# Finding the share of Nb replaced by Ta for a set lattice parameter b in NbAlTe4 (single layer)

Here, PBEsol calculations in VASP locate the share of Nb replaced by Ta that gives NbAlTe4 (single layer) a lattice parameter b of 6.8718 Å to within 0.0020 Å. Runs are possible at 0, 25, 50, 75 and 100 % only.

A first run at 75 % returns 6.8889 Å. Too high so far. Since one run cannot show the direction, the search tries 25 % next, which gives 6.8714 Å. This result is close enough to 6.8718 Å, and the search ends after two runs.